This entry seeks a crystal with a minimum direct gap of 6.7 eV, within 0.1 eV, among 8 crystals of space group Ima2. Each candidate is calculated in turn with r2SCAN, using the unnamed code. Earlier calculations give the mean nearest-neighbour distance of every candidate, as set out in the following table.

```
candidate,mean nearest-neighbour distance (Å)
Sr2In2O5,2.1641
SiO2,1.6075
Ca2Sc2O5,2.0619
Ca2Ga2O5,1.9715
InTlTeSe,2.9049
YInTeSe,2.9509
Ba2In2O5,2.2153
Ca2In2O5,2.1217
```

Among crystals of space group Ima2, a larger mean nearest-neighbour distance has mostly gone with a smaller minimum direct gap in earlier results, and the choice is guided by this.

1. For Sr2In2O5, the first candidate, the minimum direct gap comes out at 1.5 eV.
2. With the result below the target, SiO2 follows, having a mean nearest-neighbour distance of 1.6075 Å, which is smaller. Its result is 6.7 eV.

That result is within the tolerance, and this crystal is therefore the one sought.